**Finding the biaxial strain in the (001) plane that gives TiSnPb2O6 (Pmm2) a chosen strain normal to the plane**

At what biaxial strain in the (001) plane does the strain normal to the plane of TiSnPb2O6 (Pmm2) come to −1.554 %, give or take 0.300 %? This search answers the question with PBE calculations run in VASP 6.6.1. Runs are available at -1, -0.5, +0.5 and +1 % and at no other settings.

We begin at +0.5 % and obtain −0.910 %.

The value obtained so far is too high. Since a crystal that is stretched in a plane usually gets thinner across it, the next run uses +1 %, which gives −1.639 %. This is within the tolerance, so the search is complete.